Using SIESTA with LDA, we search for the biaxial strain in the (010) plane at which the band gap of Mo2Te3Se (Imm2) equals 0.607 eV, allowing 0.010 eV. Runs can be performed at -1, 0, +1 and +2 %, but not at any intermediate setting.

Starting at 0 %, we obtain 0.631 eV. Too high so far. To see which way to move, we add a run at +2 %, giving 0.481 eV.

The results at 0 % and +2 % bracket the target. At +1 %, between the two, we obtain 0.602 eV. This is within the tolerance, so the search ends here after three runs.